Target: a lattice parameter a of 5.7427 Å for AlCu3 (Fm-3m), within 0.0100 Å. Setting: pressure. Method: PBE in GPAW. Calculations are available only at 0, 5, 10, 15 and 20 GPa.

Run one uses 0 GPa and gives 5.8696 Å.

Because pressure usually shortens the lattice parameters, a result that is too high points to 10 GPa. That setting gives 5.7432 Å. It matches the target of 5.7427 Å within the tolerance. No further runs are needed.